Which of 17 crystals that contain molybdenum has a minimum direct gap of 1.29 eV, within 0.02 eV? The minimum direct gap is calculated for one candidate at a time. The calculations use vdW-DF-C09 in SIESTA. The crystal structures were relaxed beforehand with PBE+D3(BJ).

Each candidate comes with a known mean atomic mass. The values are listed here.

```
candidate	structure	mean atomic mass (u)
MoSe2	P6_3/mmc	85
Mo4Se7S	P3m1	81
MoTeSe	P6_3mc	101
WMo3S8	Pmm2	61
Mo2SeS3	Cm	61
MoSe2	R3m	85
Mo2SeS3	P-3m1	61
WMoSeS3	P3m1	76
WMo3S8	Imm2	61
WMoSe3S	P3m1	91
WMo3Se3S5	P3m1	72
Mo2TeSe3	P3m1	93
WMoS4	C2/m	68
WMoSe4	Cm	99
WMoSe4	P-3m1	99
WMo3SeS7	P3m1	65
WMoS4	R3m	68
```

Earlier results for crystals that contain molybdenum show a trend. Those with a higher mean atomic mass mostly have a smaller minimum direct gap. This guides the choice. Start with Mo2SeS3 (Cm). The calculation gives 1.51 eV. The result is above the target. A crystal with a higher mean atomic mass is needed. MoSe2 (P6_3/mmc) has a mean atomic mass of 85 u, and it gives 1.47 eV. That is too high. So the next crystal should have a higher mean atomic mass. The choice is MoTeSe, with a mean atomic mass of 101 u. It gives 1.29 eV. This is the crystal we were looking for.